Search among crystals that contain magnesium for a specified effective electron mass

Using VASP 6.6.1 with SCAN, 15 crystals that contain magnesium are screened one at a time for an effective electron mass of 0.27 mₑ, within 0.02 mₑ. For each candidate, the band gap is already known from earlier calculations:

```
candidate,structure,band gap (eV)
MgCd2S3,Imm2,2.20
MgCd3O4,Amm2,0.66
Mg3SiSn2N6,P31m,0.30
Mg2PbTe2Se,Imm2,1.51
Mg2BeCd2HgSe6,Pm,1.46
MgTiO3,cubic perovskite,2.34
MgBeC4,Cmmm,2.41
MgCl2,rutile,5.59
Mg4SiSnO8,F-43m,3.91
MgCd2Te3,Imm2,1.61
YbMg2BiSb,P3m1,0.79
LaYMgO4,I4mm,3.23
LaMgAlO4,I4mm,3.18
Mg4AsBr5,P-62m,2.40
CaMgC4,Cmmm,2.28
```

Within crystals that contain magnesium, the band gap and the effective electron mass have tended to rise together: those with a larger band gap mostly have a larger effective electron mass. This informs the choice.

Run 1: MgBeC4, with 0.41 mₑ. With the result too high, the search moves to Mg2BeCd2HgSe6, whose band gap is 1.46 eV, a smaller value. It yields 0.15 mₑ. Drawing a straight line through the last two points places the target near a band gap of 1.90 eV. MgCd2Te3 (1.61 eV) is nearest among those left and gives 0.12 mₑ. MgCd2Te3 goes against the rule of thumb, showing that band gap does not fully determine the result. Further candidates follow. Since the result falls short, Mg4AsBr5 is chosen for its larger band gap of 2.40 eV. Result: 0.27 mₑ. This is the crystal the search was looking for, so it ends here.